For ZnPb2F6 (I4/mmm), the pressure is sought at which the minimum direct gap equals 6.24 eV to within 0.01 eV. The runs use HSE06@PBE in GPAW 26.7.0. The structures entering these calculations are those obtained earlier by relaxation with rVV10. Calculations can be done at 0, 2.5, 5 and 7.5 GPa and at no other setting.

The search begins at 0 GPa, with a result of 6.27 eV.

A value that is too high at the outermost setting leaves a single direction open. The search therefore continues with 5 GPa and obtains 6.20 eV.

A straight line through the two latest results crosses the target near 2.1 GPa. The closest available setting is 2.5 GPa, and it yields 6.24 eV.

This agrees with 6.24 eV to within the tolerance, and the search is complete.